At what biaxial strain in the (010) plane does the mean nearest-neighbour distance of Si2GeSnC2 (Imm2) come to 2.0777 Å, to within 0.0006 Å? I looked for it with PET-OMat-S, run in UPET. I can only run it at -0.75, 0, +0.75 and +1.5 %.

Starting at 0 %, I got 2.0737 Å.

Right now the value is too low. Since stretching a crystal usually moves its atoms apart, I moved to +0.75 %. The value there is 2.0774 Å.

That is close enough to the target of 2.0777 Å, and I stopped there.